This part of the data set asks at which strain along [111] under uniaxial stress the uniaxial stress of SrTiO3 (cubic perovskite) reaches −4.53 GPa, within 0.50 GPa. The answer comes from calculations with PBEsol in GPAW. Within this data set, results can only be looked up at -1.6, -0.8, +0.8 and +1.6 %.

Starting at +1.6 %, the calculation gives 4.39 GPa. We know that more stretching needs more tensile stress. With the value so far too high, the next run is placed at −0.8 %. It gives −2.28 GPa. Drawing a straight line through the last two results puts the target near −1.61 %. The closest setting that can be used is −1.6 %, and it gives −4.63 GPa. This meets the target of −4.53 GPa within the tolerance. The search took three runs in total.